Search for a chosen Young's modulus among crystals that contain lead

Which of 8 crystals that contain lead has a Young's modulus of 30 GPa, within 7 GPa? The Young's modulus is calculated for one candidate at a time, with PET-OMat-S in UPET. The volume per atom of every candidate is known from earlier calculations. It is listed in the following table.

```
candidate,structure,volume per atom (Å³)
Sc3PbC,Pm-3m,19.0
Na2SnPb,P6_3/mmc,31.1
TaFePb2O6,P4/mmm,13.2
CdPb3Se4,Pm-3m,28.7
LiAgPbN2,P-4m2,15.7
Pb4TeSeS2,C2/m,29.8
CuPb2S3,P-6,29.1
Na6WPbO8,P2,13.2
```

Earlier results for crystals that contain lead show that those with a larger volume per atom mostly have a lower Young's modulus. This trend guided the choice of candidates.

The search starts with CdPb3Se4. The result is 61 GPa. The result is too high. The next crystal, Na2SnPb, has a larger volume per atom of 31.1 Å³. It yields 11 GPa. A linear estimate from the last two results gives a volume per atom of about 30.2 Å³. The closest remaining crystal is Pb4TeSeS2, at 29.8 Å³. Its result is 57 GPa. Of the values computed in three runs, the one for Na2SnPb (11 GPa) came closest. By those results and the search rule, the wanted crystal should have a volume per atom between 29.8 Å³ and 31.1 Å³. No untried candidate falls there, so the search ends without a result.